For Ba2TaBiO6 (P4/mmm), which pressure brings the volume per atom to 15.123 Å³, within 0.040 Å³? Each trial is a PBEsol calculation in ABINIT. The available settings are 0, 2.5, 5 and 7.5 GPa. There are no runs at any other setting.

The first calculation, at 7.5 GPa, yields 14.859 Å³. Current value: too low. The physics says that pressure lowers the volume per atom, so the next setting is 2.5 GPa, and it yields 15.374 Å³. On a straight line through the last two results, the target sits at about 4.9 GPa. At 5 GPa, the nearest setting, we get 15.107 Å³. This lies within the tolerance of the target, and the search is done.

For reference, the runs just described, in the order they were carried out:

| pressure (GPa) | volume per atom (Å³) |
|---|---|
| 7.5 | 14.859 |
| 2.5 | 15.374 |
| 5 | 15.107 |